Using HSEsol+SOC in the unnamed plane-wave code, we searched for the share of Ru replaced by Ir at which Ru (hcp) has a density of 13.09 g/cm³, within 0.50 g/cm³. Only 0, 25, 50, 75 and 100 % are available as settings for the runs.

At 50 %, the result is 18.23 g/cm³.

The value exceeds the target. A second run at 100 % gives 23.08 g/cm³.

The step was in the wrong direction. A run at 25 %, on the other side, gives 15.64 g/cm³.

The value moved toward the target but did not reach it. The next run, at 0 %, gives 12.94 g/cm³.

This is within the tolerance, and the search ends.

By interpolation, the value would be exactly 13.09 g/cm³ at about 1.4 %.

All runs described above are collected in the following table, in order.

```
share replaced (%)  density (g/cm³)
50                            18.23
100                           23.08
25                            15.64
0                             12.94
```